The question here is which of 10 films with (11-20) faces has an ionisation energy of 5.720 eV to within 0.050 eV. We calculate the ionisation energy candidate by candidate with PBEsol, using Quantum ESPRESSO 7.5. We start from the band gap values of the candidates, which earlier calculations have already provided.

```
candidate,crystal structure,film,band gap (eV)
BaCaS2(11-20),R-3m,4.2 Å,2.78
Si2GeSn(11-20),P3m1,"8.1 Å, H-capped",1.30
Li2Ag2BrCl3(11-20),R3m,3.8 Å,3.04
Si3Ge2C(11-20),P3m1,3.6 Å,0.53
ZnCdSe2(11-20),R3m,8.3 Å,1.57
In5Sb3AsP(11-20),R3m,6.7 Å,0.28
Ga3AlN4(11-20),P3m1,4.7 Å,1.46
Sc2CO(11-20),P-6m2,5.7 Å,0.31
SiGe(11-20),P3m1,"3.9 Å, H-capped",2.07
Zn2TeS(11-20),R3m,4.0 Å,2.65
```

Earlier results for films with (11-20) faces show that those with a larger band gap mostly have a higher ionisation energy, and we use this to guide the choice among them.

Calculating In5Sb3AsP(11-20) first, we find an ionisation energy of 4.786 eV.

Since the value is too low, the next candidate should have a larger band gap. We chose Ga3AlN4(11-20), with 1.46 eV, and found 5.582 eV.

The last two results, joined by a straight line, suggest a band gap of about 1.66 eV. Among the remaining crystals, ZnCdSe2(11-20) with 1.57 eV is closest. Its result is 5.722 eV.

This is within the tolerance of the target value, so this crystal is the one we were looking for, found after three runs.